Problem: which of 14 crystals that contain boron has a density of 5.122 g/cm³, within 0.100 g/cm³? The density is calculated for one candidate at a time with PBEsol+D3(BJ) in GPAW 26.7.0.

Already available for each candidate is its mean atomic mass, as listed here.

\begin{tabular}{lrr}
\hline
candidate & structure & mean atomic mass (u) \\
\hline
BN & wurtzite & 12 \\
BP & NiAs type & 21 \\
AlGa2B3P3N3 & P-62m & 28 \\
B4As3N & P-43m & 35 \\
Al2GaB3P3N3 & P-62m & 24 \\
CeB6 & Pm-3m & 29 \\
LaB6 & Pm-3m & 29 \\
B2SbAs & P-4m2 & 55 \\
AlBN2 & P-6m2 & 16 \\
B12AsP & R3m & 17 \\
B3SbAsP & P3m1 & 43 \\
GaB2As3 & P3m1 & 53 \\
B4PN3 & P-6m2 & 15 \\
B6P & R-3m & 14 \\
\hline
\end{tabular}

Since earlier results for crystals that contain boron show that a higher mean atomic mass mostly comes with a higher density, the mean atomic mass serves as a guide.

1. A first calculation on BP returns 3.519 g/cm³.
2. Too low, then. Next is B4As3N, whose mean atomic mass of 35 u is higher, and it yields 5.241 g/cm³.
3. To bring the result down, the search picks a crystal with a lower mean atomic mass: CeB6 (29 u). It gives 5.074 g/cm³.

The search ends with CeB6 at 5.074 g/cm³, after three runs.